Which thickness of a film with (11-20) faces brings the mean nearest-neighbour distance of ZrZnN2 (P3m1) to 1.9676 Å, within 0.0010 Å? r2SCAN+rVV10 calculations in the unnamed plane-wave code are made at several settings to find out. Runs are available only at 4.9, 6.5, 8.2 and 9.8 Å.

A first calculation at 4.9 Å yields 1.9300 Å. With the extreme setting, the first result was too low. The search therefore continued on the one remaining side with 6.5 Å, which gave 1.9405 Å. Continuing in the same direction, the next run at 9.8 Å gives 1.9676 Å. This lies within the tolerance of the target, so the search ends.